Matching a wanted density within crystals that contain calcium

Here the goal is a density of 12.827 g/cm³, to within 0.200 g/cm³, among 12 crystals that contain calcium. I did the calculations one by one with r2SCAN+rVV10 in VASP. I started from the mean atomic mass, which is known for all candidates:

```
candidate    structure  mean atomic mass (u)
Ca3PN            Pm-3m                 33.04
CaZnGeSb2        P-6m2                 84.32
CaF2          fluorite                 26.02
CaO          rock salt                 28.04
CaC2               P-1                 21.37
CaS          rock salt                 36.07
CaAgP            P-62m                 59.64
BaCaTi2O6         P4mm                 36.91
CaPt2      cubic Laves                143.41
Ca2SO           P4/mmm                 32.05
CaZnGeBi2        P-6m2                119.21
Ca3H2I4         I4/mmm                 69.98
```

I chose the next candidate using a trend from earlier results: for crystals that contain calcium, a higher mean atomic mass mostly means a higher density. The first candidate is CaF2, and its density comes out as 3.239 g/cm³. That is too low. The next candidate has a higher mean atomic mass. It is CaPt2, at 143.41 u, and it gives 12.828 g/cm³. So this crystal is the answer, after two runs.